# Matching a target shear modulus within a set of crystals with the spinel structure

Using MACE-MPA-0 in MACE, we went through 14 crystals with the spinel structure one candidate at a time, looking for one with a shear modulus of 70.8 GPa, within 4.0 GPa.

Each candidate's mean nearest-neighbour distance is already available from earlier calculations, and we list these values here.

| candidate | mean nearest-neighbour distance (Å) |
|---|---|
| ZnCo2Se4 | 2.418 |
| ZnIn2O4 | 2.098 |
| Zn2SnO4 | 2.038 |
| Zr2SiN4 | 1.931 |
| Ge2SiN4 | 1.863 |
| MgRh2O4 | 2.043 |
| Fe2HgS4 | 2.337 |
| SiSn2N4 | 1.931 |
| LiTi2Se4 | 2.509 |
| In2CdO4 | 2.217 |
| In2CuO4 | 2.098 |
| CaFe2Se4 | 2.507 |
| CaY2Se4 | 2.850 |
| Sc2ZnO4 | 2.071 |

We are guided by earlier results for crystals with the spinel structure, in which a larger mean nearest-neighbour distance mostly came with a lower shear modulus.

1. For LiTi2Se4, the first candidate, we obtain 15.3 GPa.
2. To bring the result up, we pick a crystal with a smaller mean nearest-neighbour distance, namely In2CdO4 (2.217 Å), and obtain 43.6 GPa.
3. The result falls short of the target, which points to a smaller mean nearest-neighbour distance. We therefore take Sc2ZnO4 (2.071 Å) and obtain 70.0 GPa.

The result falls within the tolerance, so this is the crystal the search was after.